For K2NaCl3 (P-3m1), we search for the biaxial strain in the (0001) plane that brings the density to 1.936 g/cm³, allowing a deviation of 0.005 g/cm³. All runs use PBE in Quantum ESPRESSO. Only the following settings are available for runs: -2.4, -1.2, 0, +1.2 and +2.4 %.

Starting at 0 %, we find 1.983 g/cm³. Because stretching a crystal usually lowers its density, a result that is too high points toward +2.4 %. Running at +2.4 %, we obtain 1.933 g/cm³. This result is close enough to the target of 1.936 g/cm³, and we stop here after two runs. Between the runs, interpolation puts the exact target of 1.936 g/cm³ at about +2.26 %.